Using VASP with PBEsol, we search for the share of As replaced by P that gives InAs (zinc blende) a mean nearest-neighbour distance of 2.636 Å, accepting any result within 0.005 Å of this value. Only the settings 0, 25, 50, 75 and 100 % are admissible in the runs, which means that the search proceeds over these values alone.

The search opens with a run at 100 %, which gives 2.546 Å. The extreme setting used in the first run produced a value that was too low, which leaves only one side of the range open. The run with 75 % follows and gives 2.561 Å. The change moved the value toward the target without reaching it. The next run is therefore made further on, at 25 %, and yields 2.593 Å. Moving on in the same direction, as the last step did not go far enough, we calculate at 0 % and obtain 2.638 Å. That is close enough to the target, so the search stops at this point, having taken four runs.